Our goal is a mean nearest-neighbour distance of 2.062 Å for TiCrCN (Cm), within 0.001 Å, and the setting we can change is the strain along [010] under uniaxial stress. We find it by running PET-OMat-S calculations in UPET. The settings available to us are limited to 0, +1.2, +2.4 and +3.6 %, so the search has to stay within these values.

We begin at 0 %. This first run gives 2.066 Å.

A value that is too high at an extreme setting narrows the search a good deal: only the settings on one side are left. Following this, we move on to +2.4 %. The calculation gives 2.062 Å.

That result lies within the tolerance, and we can stop here. The search took two runs.